The volume per atom of Al5SbAs3P (Imm2) should come to 24.22 Å³, within 0.04 Å³. The question is which biaxial strain in the (001) plane achieves this, and PET-OMat-S calculations in UPET settle it. Runs were possible at a fixed set of values, namely -1.2, 0, +1.2 and +2.4 %.

We start at -1.2 %. The result is 23.89 Å³. A known effect guides the next step: stretching a crystal usually gives it more volume. The value so far is too low. So the search moves to 0 %. That run gives 24.20 Å³. This result is close enough to the target of 24.22 Å³. The search is over after two runs.